# Finding the biaxial strain in the (010) plane that gives Zn2CuAs2O8 (P-1) the wanted density

Calculations with VASP at the PBEsol level are employed to determine the biaxial strain in the (010) plane at which the density of Zn2CuAs2O8 (P-1) equals 4.94 g/cm³ within 0.01 g/cm³. It should be kept in mind that the available settings are limited to 0, +0.75, +1.5 and +2.25 %.

A calculation at 0 % provides the starting value of 4.98 g/cm³. The result so far was too high, and since stretching a crystal usually lowers its density, the next run used +0.75 %, which gave 4.94 g/cm³. The result is therefore close enough to the target, and the search concluded after two runs.